### Which of the crystals that contain tungsten has the wanted effective electron mass

PBEsol calculations in Quantum ESPRESSO 7.5 are used to find, among 14 crystals that contain tungsten, one with an effective electron mass of 0.659 mₑ. A result within 0.050 mₑ counts as a match. Candidates are calculated one by one.

For each candidate, the band gap is known from earlier calculations. The values follow.

| candidate | structure | band gap (eV) |
|---|---|---|
| Ba2ZnWO6 | Fm-3m | 2.97 |
| Mg3Zn3W2N8 | Pm | 2.97 |
| ZrCu2WO6 | R-3 | 0.48 |
| Ba2WMoO8 | I-4 | 4.15 |
| SrWSe4 | I4_1/a | 0.56 |
| MgWPb2O6 | Fm-3m | 2.44 |
| WSiSn2O8 | R3m | 1.70 |
| LiLaW2O8 | I-4 | 4.08 |
| WSnO5 | Pmn2_1 | 0.78 |
| BaCdW2O8 | I-4 | 2.72 |
| GaCuW2O8 | P2 | 0.59 |
| MgZnW2O8 | P2 | 3.11 |
| BaWMoPbO8 | I-4 | 3.43 |
| WMoS6 | P2_1 | 1.02 |

Within crystals that contain tungsten, the effective electron mass is mostly larger where the band gap is larger. Earlier results show this trend. It guides which candidate comes next.

The first run is for BaCdW2O8. Its effective electron mass is 0.828 mₑ. This is too high. A crystal with a smaller band gap is next: MgWPb2O6, with 2.44 eV. It gives 0.949 mₑ. The run for MgWPb2O6 went the wrong way. The band gap evidently does not settle the outcome by itself. We need a lower value and turn to WSiSn2O8, with a smaller band gap of 1.70 eV. It returns 0.668 mₑ. The target is met by WSiSn2O8, whose value is 0.668 mₑ.